Finding the right bulk modulus among crystals of space group Cm that contain germanium

We look for a bulk modulus of 210.8 GPa, within 2.0 GPa, among 11 crystals of space group Cm that contain germanium. The bulk modulus is calculated with SevenNet-l3i5 in SevenNet 0.13.0, one candidate at a time. From earlier calculations, each candidate has a known volume per atom. The table collects them.

| candidate | volume per atom (Å³) |
|---|---|
| Si7Ge3 | 21.335 |
| Si7Ge3Sn2 | 23.425 |
| SiGe | 21.964 |
| Si5Ge6Sn | 22.959 |
| HfSi5Ge6 | 21.438 |
| Ge5Te3SeS | 26.149 |
| Na4SiGeS6 | 25.196 |
| Na4SiGeS5O | 23.375 |
| GeSn2C | 22.149 |
| Si2Ge3Sn3 | 26.705 |
| W2MoSi5Ge | 13.995 |

Earlier results for crystals of space group Cm that contain germanium show that those with a larger volume per atom mostly have a lower bulk modulus. We use this to guide the choice.

First up is Si7Ge3, with a bulk modulus of 83.9 GPa. Too low. The next candidate should have a smaller volume per atom. We choose W2MoSi5Ge, whose volume per atom is 13.995 Å³, and get 211.1 GPa. So the search ends here, after two runs. This is the crystal we wanted.